Target: a band gap of 3.36 eV, with a tolerance of 0.09 eV, from a pool of 14 crystals that contain tellurium. We calculate candidates one by one with revTPSS in VASP 6.6.1. We already have the formation energy for all candidates from earlier calculations. Here they are.

```
candidate   structure  formation energy (eV/atom)
Zn3TeSeS         Imm2                       -0.54
PtGeTeS           R3m                       -0.03
CdPbTeSe          R3m                       -0.42
Sr2ZnTeO6       Fm-3m                       -2.06
SnPbTeS        P4/mmm                       -0.33
Mg4Te3Se        P-43m                       -1.00
Ge4SnTe4Se         Cm                       -0.17
Ga2TeS2        I4_1md                       -0.58
Pb3Te2Se       I4/mmm                       -0.43
BaSrZnTeO6      F-43m                       -2.04
CdTe         wurtzite                       -0.36
GeSnTeS           R3m                       -0.27
Li2SnTeO6          R3                       -1.62
Li2HfTeO6          R3                       -2.19
```

We can use what is known for crystals that contain tellurium. In earlier results, those with a higher formation energy mostly had a smaller band gap, so that is how we pick. For Mg4Te3Se, the first candidate, the band gap is 2.35 eV. Too low. We move to a lower formation energy and take Li2SnTeO6, with -1.62 eV/atom, which gives 2.09 eV. Li2SnTeO6 broke the pattern and moved away from the target. Formation energy is only a guide, and we continue the search. Since that is too low, we choose Li2HfTeO6, with a lower formation energy of -2.19 eV/atom, and obtain 3.39 eV. So this crystal is the one we were looking for.